We want the biaxial strain in the (110) plane at which ZrSiO4 (I4_1/amd) has a volume per atom of 11.084 Å³, to within 0.020 Å³, and we find it with vdW-DF-C09 calculations in SIESTA 5.4.2. Runs are possible at 0, +1.5, +3 and +4.5 %, and at no other settings.

The first run, at 0 %, gives 10.956 Å³. The value so far is too low. Since stretching a crystal usually gives it more volume, the next setting to try is +3 %, which gives 11.200 Å³. The linear estimate from the last two runs is about +1.6 %. The nearest setting to that is +1.5 %, and the run there gives 11.082 Å³. That is close enough, and the search ends.